### Candidates among crystals that contain zinc for a chosen band gap

This entry records a search among 11 crystals that contain zinc for one with a band gap of 1.7 eV, within 0.1 eV. Candidates are calculated one after another with LDA, using VASP 6.6.1. Previously calculated values of the formation energy are as follows for each candidate.

```
candidate   structure  formation energy (eV/atom)
Zn3Te2Se        I-4m2                      -0.463
ZnSnSeS        P4/mmm                      -0.419
Zn2Al3GaO8         Cm                      -2.658
MgZn4O5         I-4m2                      -1.969
Zn5CdS5O         P3m1                      -0.896
Mg3ZnCd4S8         Pm                      -1.009
Mg6ZnCdO8        Cmmm                      -2.669
MgZn2S3            Cm                      -1.087
MgZn2As2P4      P-42m                       0.046
Mg4ZnO5          Immm                      -2.835
Mg2Zn3O5           Cm                      -2.223
```

In earlier results for crystals that contain zinc, those with a higher formation energy have mostly had a smaller band gap. This trend, which holds for crystals that contain zinc, is used to guide the choice.

The first candidate is Mg6ZnCdO8, with a band gap of 2.0 eV. Too high, so Mg2Zn3O5 is chosen next for its higher formation energy of -2.223 eV/atom. Its result is 1.6 eV. The search is complete after two runs, as this is the crystal sought.